## Finding the biaxial strain in the (0001) plane that gives Ag2O (CdI2 type) a chosen Fermi velocity

The aim is to find the biaxial strain in the (0001) plane at which Ag2O (CdI2 type) has a Fermi velocity of 4.057 ×10⁵ m/s, to within 0.007 ×10⁵ m/s. Each trial setting is calculated with LDA (VWN) using FLEUR MaX-R8.1. The atomic positions and cell shapes had already been relaxed with r2SCAN, not with the method used for these calculations. Runs are available at 0, +1.5, +3 and +4.5 % and at no other settings.

At 0 %, the starting point, the calculation yields 3.919 ×10⁵ m/s. With the starting setting at the edge of what is available and its result below the target, the search can only proceed in one direction. It moves to +3 %, where the calculation returns 4.030 ×10⁵ m/s. Since the last step helped but did not go far enough, we move on in the same direction to +4.5 %. The result is 4.059 ×10⁵ m/s. That is within the tolerance, and the search stops here, after three runs in total. Interpolation between the runs puts the setting for 4.057 ×10⁵ m/s itself at about +4.40 %.